Objective: identify which of 11 selenium-doped crystals has a substitution energy of 0.897 eV, within 0.200 eV. The substitution energy is calculated for one candidate at a time with LDA in CP2K.

Values of distance to the site's neighbours for all candidates are available from earlier calculations and are given in the table.

| candidate | crystal structure | defect | mean distance to neighbours (Å) |
|---|---|---|---|
| SiPCl | Cc | Se-doped, cell of 30 atoms | 2.27 |
| Y2AsBr3 | P4/mmm | Se-doped, cell of 24 atoms | 2.86 |
| VInP2I2 | P-6m2 | Se-doped, cell of 24 atoms | 2.66 |
| Cu3TeS3Cl | R3m | Se-doped, cell of 32 atoms | 2.36 |
| AlIn3BiAs3 | Amm2 | Se-doped, cell of 32 atoms | 2.67 |
| CdSiP2 | I-42d | Se-doped, cell of 32 atoms | 2.48 |
| In3AsPN | P3m1 | Se-doped, cell of 24 atoms | 2.65 |
| In2PTe | R-3m | Se-doped, cell of 28 atoms | 2.88 |
| GeBiSbTe4 | R3m | Se-doped, cell of 28 atoms | 2.86 |
| InSbTe2S | R3m | Se-doped, cell of 35 atoms | 2.76 |
| Sc5AlN6 | P2/m | Se-doped, cell of 24 atoms | 2.41 |

Earlier results for selenium-doped crystals show that those with a larger distance to the site's neighbours mostly have a lower substitution energy. This guides the choice of candidates. Starting with Se-doped In2PTe, the calculation yields a substitution energy of -0.869 eV. The value is too low. Se-doped In3AsPN, with its smaller distance to the site's neighbours of 2.65 Å, is calculated next and yields -0.536 eV. Since the value falls short of the target, the search moves to a smaller distance to the site's neighbours. Se-doped CdSiP2, at 2.48 Å, gives 2.794 eV. The search ends here without a candidate. According to the rule that guided it and the values computed so far, the wanted crystal would have a distance to the site's neighbours from 2.48 Å to 2.65 Å, and none of the candidates not yet computed lies in that interval. Of the crystals computed, Se-doped In3AsPN came closest, at -0.536 eV.